We calculate the in-plane stress of Ta2O5 (Cmmm) with PET-OMat-S+D3(BJ) in UPET 0.3.1 at several values of the biaxial strain in the (001) plane, and stop when it reaches 5.74 GPa within 0.60 GPa. We restrict the search to -1, -0.5, +0.5 and +1 %, since the setup allows runs at these settings only.

Our first run uses −1 % and returns −6.09 GPa. The result so far is too low. Since more stretching needs more tensile stress, the search moves to −0.5 %, which gives −2.94 GPa. A straight line through the last two runs reaches the target at about +0.88 %. The nearest available setting is +1 %, and it gives 5.42 GPa. This is within the tolerance, so the search ends.